We want the share of La replaced by Y at which LaAlO3 (cubic perovskite) has a band gap of 3.47 eV, with a tolerance of 0.03 eV. Each run is a PBE calculation in Quantum ESPRESSO 7.5. Runs can be done at 0, 33.3, 66.7 and 100 %, and at no other setting.

We start at 100 %. The result is 2.87 eV.

The result of the first run, made at the edge of the range of settings, was below the target. This leaves settings on one side only. Of these, 66.7 % is run next, with the result 3.04 eV.

The result moved toward the target but did not reach it. So we go further, to 33.3 %, and get 3.24 eV.

The direction was right, but the step was too small. A run at 0 %, further in the same direction, gives 3.49 eV.

This is within the tolerance, so the search ends.

All runs from this section are collected in the following table, in the order they were carried out.

<table>
<tr><th>share replaced (%)</th><th>band gap (eV)</th></tr>
<tr><td>100</td><td>2.87</td></tr>
<tr><td>66.7</td><td>3.04</td></tr>
<tr><td>33.3</td><td>3.24</td></tr>
<tr><td>0</td><td>3.49</td></tr>
</table>